Which strain along [010] under uniaxial stress puts the Fermi velocity of VNi2 (Immm) where we want it

To find the strain along [010] under uniaxial stress that brings the Fermi velocity of VNi2 (Immm) to 3.47 ×10⁵ m/s (within 0.01 ×10⁵ m/s), I ran a series of MS2 calculations with VASP. Before these calculations, the structures had been relaxed with a different method, PBEsol. You can't pick an arbitrary value here. Runs are possible only at -3, -2, -1 and 0 %.

A first calculation at -3 % comes out at 3.40 ×10⁵ m/s. Since the opening run sat at an extreme of the available settings and fell short, there is only one direction left to go. The next choice is therefore -1 %, which gives 3.55 ×10⁵ m/s. The linear estimate through the last two runs is about -2.1 %. Running the nearest setting, -2 %, gives 3.47 ×10⁵ m/s. The result is within the tolerance around the target, which ends the search after three runs.